Finding the biaxial strain in the (0001) plane that gives B2PN (R3m) a target maximum zone-centre phonon frequency without LO shift

Here we search for the biaxial strain in the (0001) plane that brings the maximum zone-centre phonon frequency without LO shift of B2PN (R3m) to 989 cm⁻¹ within 1 cm⁻¹, using PET-OMAD-S in UPET. Keep in mind that runs are possible only at -1.5, -0.75, 0, +0.75 and +1.5 %.

We start at 0 % and obtain 995 cm⁻¹. Since the result is too high and one run gives no direction, we add a run at +0.75 %. It gives 992 cm⁻¹.

Fitting a straight line through the last two results gives about +1.50 %. The next run is at +1.5 %, as close as we can get, and it gives 989 cm⁻¹. With this, we are within the tolerance of the target, and no further runs are needed.